**Searching among crystals of four elements for a set value of Young's modulus**

We look for a crystal among 10 crystals of four elements whose Young's modulus is 53.8 GPa, to within 9.0 GPa. Each candidate is calculated in turn, using SevenNet-0+D3(BJ) in SevenNet. The mean nearest-neighbour distance of each candidate is known from earlier calculations. The values are listed below.

```
candidate          mean nearest-neighbour distance (Å)
ZrHfGe2O8 (C222)                                 1.943
Be2SiSnN4 (Aem2)                                 1.777
AlGaWO6 (P-42_1m)                                1.920
Bi4S4I3Cl (Pm)                                   2.800
Ba2AgSbO6 (I4/m)                                 2.173
Mo2TeSeS2 (Pm)                                   2.473
Na3AlGeSe (Ima2)                                 2.730
Li6LaYSb4 (P2/m)                                 2.783
Zr2TiVS8 (P-3m1)                                 2.478
Bi2Sb2Te3S3 (R3m)                                2.918
```

For crystals of four elements, earlier results link the mean nearest-neighbour distance and the Young's modulus. Where the mean nearest-neighbour distance is larger, the Young's modulus is mostly lower. This guides the selection.

First, AlGaWO6 is calculated. The result is 247.7 GPa. The result exceeds the target. So we choose Bi4S4I3Cl, whose mean nearest-neighbour distance is larger at 2.800 Å. Its result is 24.1 GPa. From a linear estimate through the last two points, the target lies at a mean nearest-neighbour distance of about 2.683 Å. Na3AlGeSe, at 2.730 Å, comes closest and returns 22.7 GPa. The result for Na3AlGeSe runs against the rule. Clearly mean nearest-neighbour distance is not the only factor. Since the result is too low, Zr2TiVS8 is chosen next for its smaller mean nearest-neighbour distance of 2.478 Å. The result is 57.6 GPa. This is the crystal that was looked for. No further candidates need to be checked.